### Crystals that contain selenium screened for a prescribed minimum direct gap

Among 12 crystals that contain selenium, the one with a minimum direct gap of 0.95 eV, within 0.03 eV, is sought. The minimum direct gap is calculated with PBE+D3 in CP2K for one candidate at a time. The crystal structures used here had been relaxed beforehand with PBE+D3(BJ).

The following table gives the known mean atomic mass of every candidate.

```
candidate     structure  mean atomic mass (u)
In4TeSeS2          P3m1                 91.25
Al2SeS            P-6m2                 41.25
In6Te2Se3S           Cm                101.09
SnSeS              C2/m                 76.58
Ga3InSe4             Cm                 79.98
Ga3InTeSe3         P3m1                 86.06
SnSe2         CdI2 type                 92.22
SnSeS                Cm                 76.58
Ga5In3TeSe7          Cm                 85.84
In2Sb2Te3Se3         Cm                109.29
Ga2TeSe            P3m1                 86.50
GaIn3Se4           P3m1                 91.26
```

The choice of candidates is guided by earlier results for crystals that contain selenium, in which a higher mean atomic mass mostly goes with a smaller minimum direct gap.

The search starts with GaIn3Se4, which gives 0.32 eV. A lower mean atomic mass is sought in the next candidate because the last result lies below the target. This leads to SnSeS (C2/m), with 76.58 u, which gives 0.94 eV. This crystal is therefore accepted as the one looked for, and the search is concluded.